### Finding the biaxial strain in the (001) plane that gives AlBN2 (Cm) the band gap we want

For AlBN2 (Cm), we look for the biaxial strain in the (001) plane that brings the band gap to 3.696 eV, within 0.008 eV. Each run uses HSE06@PBE in GPAW. The geometry comes from another method: we relax each crystal structure with PBE before computing anything else. We can only run calculations at -1, -0.5, 0, +0.5 and +1 %, so those are the settings we have to work with.

At 0 %, our first calculation gives 3.659 eV. We need a higher value but can't tell the direction from one run, so we check -1 %. It gives 3.586 eV. If we draw a straight line through the last two points, it reaches the target near +0.51 %. We run the closest available setting, +0.5 %, and get 3.699 eV. So +0.5 % is our answer, with 3.699 eV. It takes three runs to get there.